Using PBE in Quantum ESPRESSO, I calculate the defect formation energy of one candidate at a time until one of 11 point defects in crystals that contain gold reaches 1.83 eV, within 0.10 eV.

Earlier calculations give the maximum shift of a host atom of each candidate, listed in the table below.

```
candidate,crystal structure,defect,max. shift of a host atom (Å)
ScInAu2O4,P-3m1,"O vacancy (next to 1 Au and 3 Sc), cell of 31 atoms",0.9
Au5Sn,R32,"Au-on-Sn antisite, cell of 24 atoms",0.0
TiAu,P4/nmm,"Ti-on-Au antisite, cell of 32 atoms",0.1
AuPd,R-3m,"Au vacancy, cell of 31 atoms",0.1
AgAuTe4,P2/c,"Te interstitial, cell of 25 atoms",2.8
LaAl3Au,I4mm,"La vacancy, cell of 24 atoms",0.1
Au2Pd,I4/mmm,"Au vacancy, cell of 26 atoms",0.0
Au2Pb,cubic Laves,"Au vacancy, cell of 23 atoms",0.1
ScAuGe,P6_3mc,"Ge-on-Au antisite, cell of 36 atoms",0.2
LiZn2Au,Heusler,"Au-on-Li antisite, cell of 32 atoms",0.1
LaAu2,Imma,"La vacancy, cell of 23 atoms",0.2
```

Within point defects in crystals that contain gold, the earlier data show that a larger maximum shift of a host atom usually means a higher defect formation energy. This guides which crystal I look at next. My first calculation is for the Au vacancy in Au2Pb, and it gives 0.54 eV. Since the value is too low, I choose a crystal with a larger maximum shift of a host atom, namely the O vacancy in ScInAu2O4 at 0.9 Å. Its result is 3.44 eV. Too high, so the next candidate should have a smaller maximum shift of a host atom. I pick the Ge-on-Au antisite in ScAuGe, with 0.2 Å, which gives 1.88 eV. With this crystal I have found the one with 1.83 eV, after three runs in all.